Calculations with CHGNet 0.3.0+D3(BJ) in the chgnet package are carried out at several values of the biaxial strain in the (100) plane until the strain normal to the plane of Ta2O5 (Pmmn) lies within 0.20 % of −0.76 %. Runs can be performed only at -2, -1, +1 and +2 %.

At −2 %, the starting point, the result is 1.71 %. Given that a crystal that is stretched in a plane usually gets thinner across it, a value that is too high points towards −1 %. The run at that setting gives 1.01 %. The change was in the right direction but too small, and +1 %, further along, is tried next, giving −0.85 %. The result meets the target within the tolerance, and the search stops here, after three runs. By interpolation between runs, the setting for exactly −0.76 % is roughly +0.90 %.